## A chosen formation energy sought among crystals that contain tungsten

The question was which of 11 crystals that contain tungsten has a formation energy of −0.306 eV/atom, within 0.030 eV/atom. The formation energy was calculated with PBE+D3(BJ) in VASP, for one candidate at a time. The mean nearest-neighbour distance of each candidate is known from earlier calculations and is listed below.

| candidate | structure | mean nearest-neighbour distance (Å) |
|---|---|---|
| Nb2WSnSe8 | Imm2 | 2.586 |
| W2MoS6 | Cm | 2.403 |
| WSnS4 | P2_1/m | 2.483 |
| TiWMo2Se8 | Pm | 2.538 |
| NbW3Te5Se3 | Pm | 2.642 |
| WMoS4 | C2/m | 2.401 |
| Re2WMoTe8 | Pm | 2.698 |
| VWS4 | Cm | 2.354 |
| PtWS4 | P-6m2 | 2.421 |
| WMoSe3S | Pmn2_1 | 2.489 |
| WMoSe2S2 | R3m | 2.448 |

Among crystals that contain tungsten, earlier results indicate that the formation energy is mostly higher where the mean nearest-neighbour distance is larger. This served as a guide in the search.

The search was started with TiWMo2Se8, which gave −0.625 eV/atom.

Too low a result was obtained, and the next candidate, NbW3Te5Se3, was picked for its larger mean nearest-neighbour distance of 2.642 Å. Its result is −0.305 eV/atom.

The target of −0.306 eV/atom is met within the tolerance, so this crystal is the one that was sought.